The pressure at which CoNiRuSi6 (P3m1) attains a given mean nearest-neighbour distance

A search was made for the pressure at which the mean nearest-neighbour distance of CoNiRuSi6 (P3m1) equals 2.317 Å to within 0.004 Å, using PBE as implemented in GPAW 26.7.0. Calculations are available only at 0, 5, 10, 15 and 20 GPa, so the search is confined to these settings.

A first run at 0 GPa produces 2.343 Å. It is known that pressure usually brings the atoms closer together. As the result so far was too high, the search continued with 10 GPa, yielding 2.298 Å. The straight line connecting the two latest results crosses the target at about 5.8 GPa, and the nearest available choice, 5 GPa, gives 2.318 Å. This lies within the tolerance, and the search ended there.